We want to find the biaxial strain in the (0001) plane at which HfPbO3 (R3m) has a density of 9.65 g/cm³, within 0.02 g/cm³. The runs are done with PBE, using Quantum ESPRESSO. It is worth stating the constraint explicitly: the only settings available for runs are -1, 0, +1 and +2 %.

The first calculation is done at +2 %. It gives 9.54 g/cm³. The value so far is too low. Since stretching a crystal usually lowers its density, the next setting should lie on the side this indicates, and so we take 0 %, which gives 9.77 g/cm³. Treating the last two runs as lying on a straight line, the target falls at about +1.0 %. At +1 %, the nearest available setting, we find 9.65 g/cm³. That lies within the tolerance of the target, so the search ends here.

It helps to have the runs side by side, so here they are in the order in which they were performed.

```
strain (%)  density (g/cm³)
2                      9.54
0                      9.77
1                      9.65
```